### Finding a crystal with a chosen formation energy among crystals that contain gold

The question is which of 14 crystals that contain gold reaches a formation energy of −0.756 eV/atom, to within 0.040 eV/atom. Each candidate is calculated in turn using LDA in Quantum ESPRESSO. For every candidate, the mean atomic mass is known beforehand, as shown below.

```
candidate       structure  mean atomic mass (u)
Ag3Au                C2/m                130.15
TaAu3              P4/mmm                192.96
AuPt            CsCl type                196.03
La2Ti3AuSi4         P-4m2                 73.07
KAuTe            P6_3/mmc                121.22
CuAuSn2              Imm2                124.48
LaAu            CsCl type                167.94
ScAuSn       half-Heusler                120.21
CuAuO                Cmme                 92.17
Mn2FeAuO4            Pmmm                 53.34
CuAuSn2              Pnnm                124.48
Au3Sn               P-6m2                177.41
AgAuSn2              Imm2                135.56
Au3PtIr2             P4mm                195.07
```

For crystals that contain gold, earlier results show that a higher mean atomic mass mostly goes with a higher formation energy, and the choice of candidates followed this trend. Starting with Mn2FeAuO4, the calculated formation energy is −0.896 eV/atom. The result is below the target, so we choose a crystal with a higher mean atomic mass, namely CuAuO (92.17 u). It gives −0.250 eV/atom. A linear estimate from the last two results points to a mean atomic mass of about 61.76 u. The closest remaining candidate is La2Ti3AuSi4, with 73.07 u, which gives −0.730 eV/atom. The search stopped here, since this crystal gives the required value within the tolerance.